Screening crystals of space group C2 by density

I searched 11 crystals of space group C2 for a density of 6.33 g/cm³, with a tolerance of 0.20 g/cm³, calculating one candidate at a time with PBE in CP2K 2026.2.

I started from the mean atomic mass, which is known for all candidates:

```
candidate    mean atomic mass (u)
SiGeSn2O8                   38.84
Ge2SnS6                     50.70
SiO2                        20.03
Zr3Hf3O2                   105.14
Al2Ag2TeSe3                 79.28
TaSi5Ge6                    63.10
Ga3In4As7                   85.21
In2CdTe2Se2                107.88
Li4YSbO6                    27.87
TaNbP2                      83.95
Si4GeSnO12                  27.54
```

In earlier results for crystals of space group C2, the ones with a higher mean atomic mass mostly had a higher density, which is what I used here.

1. The first candidate is Zr3Hf3O2, and its density comes out as 9.82 g/cm³.
2. This is too high, so a crystal with a lower mean atomic mass is next: TaSi5Ge6, with 63.10 u. It gives 4.57 g/cm³.
3. The straight line through the last two points hits the target around a mean atomic mass of 77.19 u. Al2Ag2TeSe3 is closest among the rest, with 79.28 u, and gives 4.90 g/cm³.
4. The value is too low, so Ga3In4As7 is tried next for its higher mean atomic mass of 85.21 u. It gives 5.20 g/cm³.

Going through my results again, the search rule says the crystal I want should have a mean atomic mass somewhere from 85.21 u to 105.14 u. I checked the candidates I haven't run yet, and none of them lands there. The closest value I have is 5.20 g/cm³, for Ga3In4As7, so I'll leave the search at that.